# Finding a crystal with a chosen band gap among crystals that contain aluminium

Question: which of 14 crystals that contain aluminium has a band gap of 3.1 eV, within 0.1 eV? The band gap is calculated one candidate at a time with PBE in GPAW. The calculations used structures previously relaxed with PBEsol. The mean atomic mass is already known for every candidate:

```
candidate       structure  mean atomic mass (u)
AlGaAg2O4            P2/m                 47.06
AlBN2               P-4m2                 16.45
AlGa3In2P6             Cm                 54.30
ZrMn6Al3As3         P-6m2                 55.89
AlGaIn4N6            P3m1                 53.34
Al2CuRu            P4/mmm                 54.64
La2MnAlSe6         P4/mmm                 83.36
AlGaAu       half-Heusler                 97.89
LaYAl2O6            I-42m                 37.78
AlGaSbP              Pmm2                 62.36
Al2GaInS6              R3                 43.09
Al4GaInN6              P1                 31.38
NbAl2Co             I-4m2                 51.45
AlIn4BP6             P3m1                 56.91
```

In earlier results for crystals that contain aluminium, mean atomic mass and band gap mostly move in opposite directions: a higher mean atomic mass goes with a smaller band gap. The next candidate is chosen on that basis. The first candidate is AlGaAu. Its band gap comes out as 0.0 eV. Too low, so a crystal with a lower mean atomic mass is next: NbAl2Co (mean atomic mass 51.45 u). It gives 0.0 eV. The result is too low. Moving to a lower mean atomic mass, AlBN2 at 16.45 u gives 3.1 eV. That is within the tolerance around the target of 3.1 eV, so this crystal is the answer. The search took three runs.